At which strain along [100] under uniaxial stress does the transverse strain of NiO (P4_2/mmc) reach 0.47 %, within 0.05 %? This question is answered by calculations with PBEsol in VASP 6.6.1. Runs are available at -2, -1, +1 and +2 % and at no other settings.

At -1 %, the calculation yields 0.24 %. It is known that a crystal that is stretched in one direction usually shrinks across it. With the present value too low, the search therefore continues with -2 %, and the result is 0.49 %. Since this is within the tolerance, the search is complete. If one interpolates between the runs, the value 0.47 % itself corresponds to a setting of about -1.92 %.